## Pressure and the density of BaSrRu2O6 (Imm2)

Search log for BaSrRu2O6 (Imm2): which pressure gives a density of 7.030 g/cm³, with a tolerance of 0.030 g/cm³? Each point is a PBEsol calculation in Quantum ESPRESSO. Available settings for the runs: 0, 5, 10 and 20 GPa, and no others.

Starting point 5 GPa yields 7.225 g/cm³. Current result is too high, and pressure raises the density. That points to 0 GPa, which comes out at 7.043 g/cm³. That is within tolerance, so the search stops here.